At which biaxial strain in the (001) plane does the maximum zone-centre phonon frequency without LO shift of MgZn3O4 (Pmm2) come to 539.97 cm⁻¹, within 0.70 cm⁻¹? This is answered with PBE in VASP 6.6.1. Values can be obtained at -1.5, -0.75, 0, +0.75 and +1.5 %, but not in between.

At 0 %, the first run gives 533.03 cm⁻¹. This lies below the target. To find the direction, a second run is made at +0.75 %. The result is 529.87 cm⁻¹. By a linear estimate from the last two runs, the target lies at about -1.65 %. The next run is at -1.5 %, the closest setting. It gives 539.98 cm⁻¹. The result is close enough to the target. The search took three runs.